## Search over biaxial strain in the (001) plane for a wanted volume per atom of Zn2CdHgTe4 (Cm)

The question was at which biaxial strain in the (001) plane the volume per atom of Zn2CdHgTe4 (Cm) reaches 32.71 Å³, within 0.03 Å³. It was answered by calculations with PET-OMat-S in UPET. Calculations are restricted to the settings -1, -0.5, 0, +0.5 and +1 %, and no others can be run.

A first run was made at 0 % and gave 33.01 Å³. Because the result so far was too high and stretching a crystal usually gives it more volume, -0.5 % was chosen next. It gave 32.87 Å³. A straight line through the last two runs reaches the target at about -1.07 %. The nearest available setting, -1 %, was run next and gave 32.71 Å³. The target of 32.71 Å³ is met within the tolerance, so no further runs were needed.